### BaCaTi2O6 (Fm-3m): adjusting biaxial strain in the (111) plane to reach a set density

To find the biaxial strain in the (111) plane at which the density of BaCaTi2O6 (Fm-3m) comes to 4.975 g/cm³ within 0.010 g/cm³, we ran r2SCAN calculations in the unnamed plane-wave code. Calculations could be set up at -1.5, -0.75, 0, +0.75 and +1.5 % and at no other settings.

Starting at +0.75 %, we obtained 5.003 g/cm³.

Because stretching a crystal usually lowers its density and the last result was too high, the next setting followed directly: +1.5 %. Its run gave 4.951 g/cm³. We found no setting that hit 4.975 g/cm³ within the tolerance. The neighbouring settings +0.75 % and +1.5 % fell on either side of it, and the closer result came from +1.5 %, at 4.951 g/cm³. A straight line through both results crossed the target near +1.15 %.